# The elastic constant C12 of crystals of four elements and the search for a prescribed value

It is asked which of 11 crystals of four elements has an elastic constant C12 of 29.31 GPa, within 3.00 GPa. The elastic constant C12 is calculated with MACE-MPA-0 in MACE for one candidate at a time.

For each candidate, the mean nearest-neighbour distance has already been calculated. The values are given below.

```
candidate           mean nearest-neighbour distance (Å)
AuPd3SnBi (P3m1)                                  2.806
SrCaZr2O6 (Fm-3m)                                 2.262
Ga2In3Sb4As (R3m)                                 2.718
Mn6Zn2BN (P4/mmm)                                 2.074
CaCdAsCl (P-6m2)                                  2.712
CsMg4As2P (P4/mmm)                                2.805
Al4InSb4As (R3m)                                  2.645
Zn3CdTe2O2 (P-4m2)                                2.328
YAl2InO6 (R32)                                    1.968
LiLu4AlS8 (F-43m)                                 2.467
Ba3ZrHfO7 (I4mm)                                  2.278
```

In earlier results for crystals of four elements, the elastic constant C12 mostly falls as the mean nearest-neighbour distance rises, a larger mean nearest-neighbour distance going with a lower elastic constant C12. This trend guides the selection.

1. The first candidate is Zn3CdTe2O2, for which an elastic constant C12 of 59.71 GPa is obtained.
2. A crystal with a larger mean nearest-neighbour distance is needed because the last value is too high. The choice falls on LiLu4AlS8 (mean nearest-neighbour distance 2.467 Å), which gives 42.62 GPa.
3. If the last two results are joined by a straight line, the target corresponds to a mean nearest-neighbour distance of about 2.575 Å. Among the remaining crystals, Al4InSb4As, at 2.645 Å, lies nearest. It yields 33.25 GPa.
4. A straight line through the last two points meets the target at a mean nearest-neighbour distance of about 2.720 Å. The candidate nearest to this among those left is Ga2In3Sb4As (2.718 Å), which gives 30.40 GPa.

The result lies within the tolerance of the target, so this is the crystal that was looked for, and the search is concluded after four runs.